### Strain along a shortest lattice vector under uniaxial stress as a control on the electron affinity of WS2 (single layer)

At which strain along a shortest lattice vector under uniaxial stress does the electron affinity of WS2 (single layer) reach 4.17 eV, within 0.02 eV? I answer this question with calculations using rSCAN in GPAW 26.7.0. Calculations are available only at the following settings: 0, +1.5, +3 and +4.5 %.

The run at +4.5 %, with which I began, gives 4.40 eV. I began at one end of the range of settings, and the result there was too high. All remaining candidates lie on the opposite side, so the second run uses +3 %. It gives 4.30 eV. From the last two runs, a linear estimate puts the target at roughly +1.1 %. At +1.5 %, the nearest available setting, the result is 4.18 eV. This lies within the tolerance of the target, so I end the search here, after three runs.